# Searching crystals that contain zinc for a wanted volume per atom

The task is to find which of 11 crystals that contain zinc has a volume per atom of 18.7 Å³, within 0.5 Å³. For this, the volume per atom of one candidate after another is calculated with AM05, using VASP. The following table lists the mean atomic mass of each candidate, which is already known.

| candidate | mean atomic mass (u) |
|---|---|
| Mg3ZnTe4 (P-43m) | 81 |
| CaZn2Si2 (P4/nmm) | 45 |
| YZn5 (P6/mmm) | 69 |
| CdZnS2 (R3m) | 60 |
| CaZn2Ga2 (P4/nmm) | 62 |
| CaZn2Pb2 (P4/nmm) | 117 |
| ZnTe (rock salt) | 96 |
| ZnGeP2 (I-42d) | 50 |
| Zn2Si (antifluorite) | 53 |
| ZnTe (P6_3mc) | 96 |
| Zn3SnO4 (P3m1) | 47 |

In earlier results for crystals that contain zinc, crystals with a higher mean atomic mass mostly showed a larger volume per atom. Candidates are therefore picked with this trend in mind.

The calculation is first made for CaZn2Pb2, giving 25.2 Å³. The value is too high. The next candidate is therefore ZnTe (rock salt), whose mean atomic mass of 96 u is lower, and 22.7 Å³ is found for it. A linear estimate from the last two results gives a mean atomic mass of about 62 u for the target. Among those left, CaZn2Ga2 is nearest with 62 u. It gives 18.5 Å³. The crystal that was sought has thus been found.